Which of 13 films with (11-20) faces has a surface energy of 0.661 J/m², within 0.060 J/m²? To find out, we calculate the surface energy of one candidate after another with MACE-MPA-0+D3(BJ) in MACE 0.3.16. For each candidate, the mean nearest-neighbour distance is already known from previous calculations. The values are:

```
candidate           crystal structure    film  mean nearest-neighbour distance (Å)
YScInN3(11-20)                   P3m1   6.6 Å                                2.153
CdHgTeSe(11-20)                   R3m   6.8 Å                                2.683
ScAlMgO4(11-20)                   R3m   4.9 Å                                1.901
Mg2ZnCdO4(11-20)                 P3m1   5.0 Å                                1.962
Al2SbAs(11-20)                   P3m1  10.4 Å                                2.485
MgZnCdO3(11-20)                  P3m1   5.0 Å                                1.958
GaInN2(11-20)                    R-3m   9.4 Å                                2.024
In2AsP(11-20)                     R3m   6.4 Å                                2.553
Cd2PCl(11-20)                    P3m1   4.3 Å                                2.512
GaP(11-20)                   wurtzite   7.8 Å                                2.330
Zn3Cd2Se2S3(11-20)                R3m   8.0 Å                                2.371
ScInO3(11-20)                    P3m1  10.1 Å                                2.073
GaIn2P3(11-20)                   P3m1   6.1 Å                                2.433
```

For films with (11-20) faces, previous results indicate that the surface energy is mostly lower where the mean nearest-neighbour distance is larger. This trend is used to choose candidates.

We start with MgZnCdO3(11-20), which gives 1.201 J/m². This is too high, so a crystal with a larger mean nearest-neighbour distance is next: ScInO3(11-20), whose mean nearest-neighbour distance is 2.073 Å. It gives 1.706 J/m². This does not follow the rule of thumb: ScInO3(11-20) takes the result away from the target. Other factors besides the mean nearest-neighbour distance play a part, and the search goes on. Since the value is too high, the next candidate is In2AsP(11-20), with a larger mean nearest-neighbour distance of 2.553 Å. Its result is 0.717 J/m². This crystal is the one sought, and the search ends with three runs in total.